VASP 6.6.1 calculations with PBEsol guide the search. The target is an ionisation energy of 5.056 eV for CdGeN2 (P3m1), within 0.020 eV. We vary the thickness of a film with (11-20) faces. We restrict the search to the settings we can compute, which are 4.9, 6.6, 8.2 and 9.8 Å.

We start at 9.8 Å. The result is 5.008 eV. With the first run placed at the extreme end of the range and its result too low, the search could only move in one direction. 6.6 Å was therefore tried next, giving 5.214 eV. The target lies between the results at 6.6 Å and 9.8 Å. So we try 8.2 Å, between the two. It gives 5.065 eV. This lies within the tolerance of the target, so the search ends.